# Search over biaxial strain in the (001) plane for a specified band gap of Na4Br3Cl (Pm-3m)

The aim is to find the biaxial strain in the (001) plane that brings the band gap of Na4Br3Cl (Pm-3m) to 5.17 eV, within a tolerance of 0.01 eV. The calculations are carried out with r2SCAN in VASP. It should be recorded that runs were possible at -1, 0, +1 and +2 % and at no other settings.

The series began at −1 %, with a result of 5.29 eV.
Because the first run was made at the extreme setting and its result was too high, the search can proceed in one direction only. The run at 0 % followed and gave 5.23 eV.
The last two results, joined by a straight line, indicate roughly +1.0 %. At +1 %, the closest setting, the result was 5.17 eV.
The target is thus met within the tolerance, and the search concludes.